The task is to find the thickness of a film with (100) faces at which NaMnP (P4/nmm) has a net spin moment per atom of 0.64 μB, within 0.01 μB. For this, calculations are made with PBE in VASP 6.6.1. The choice of settings is limited, since a run can be set up only at 3.8, 5.6, 7.5 and 9.4 Å.

First, the calculation is run at 7.5 Å, giving 0.69 μB.

Since the value is too high and the right direction is not yet known, a second run is made at 5.6 Å. This gives 0.78 μB.

Going the other way, the next run is made at 9.4 Å. This is done because the last step led away from the target. It gives 0.64 μB.

The required accuracy has been reached, and the search is finished with three runs.